### Finding the share of Sc replaced by Mg that gives ScAg (CsCl type) a target density

We want the share of Sc replaced by Mg at which ScAg (CsCl type) has a density of 5.93 g/cm³, give or take 0.01 g/cm³. The runs below use PBE in GPAW 26.7.0. For this one, runs can be done at 0, 25, 50, 75 and 100 % and nowhere in between.

The first run, at 75 %, gives 5.96 g/cm³.

Too high, but a single run doesn't show the trend. A second run at 100 % gives 5.93 g/cm³.

That is within the tolerance, so the search stops here.